Of 12 crystals of space group F-43m, one is sought whose density comes to 6.72 g/cm³, within 0.20 g/cm³. Each candidate is calculated in turn with MACE-MPA-0 in MACE. The mean atomic mass of each candidate is already known:

```
candidate,mean atomic mass (u)
BaSrHfTiO6,55
BaSrHfGeO6,57
HfSnO4,60
GaCoNiCu,63
KCaZrNbO6,36
KLaHfNbO6,55
CaMgRh4O8,43
MgSc4CdO8,32
Li2AuGe,71
SrTiNbSnO6,44
Ni4CuAgTe8,102
LiInAgPd,84
```

For crystals of space group F-43m, earlier results link a higher mean atomic mass to a higher density in most cases. The choice of the next candidate follows this trend.

The calculation for MgSc4CdO8 comes first and yields 4.12 g/cm³. The result is too low. A crystal with a higher mean atomic mass follows, GaCoNiCu at 63 u, and gives 8.84 g/cm³. Drawing a straight line through the last two results gives a mean atomic mass of about 49 u. SrTiNbSnO6, with 44 u, lies nearest and yields 5.61 g/cm³. This is too low, so the next candidate has a higher mean atomic mass: BaSrHfGeO6, at 57 u. It gives 7.27 g/cm³. Too high, so the search moves to a lower mean atomic mass. The choice is BaSrHfTiO6, with 55 u, which gives 6.69 g/cm³. The result lies within the tolerance, so this crystal is the one sought. The search took five runs.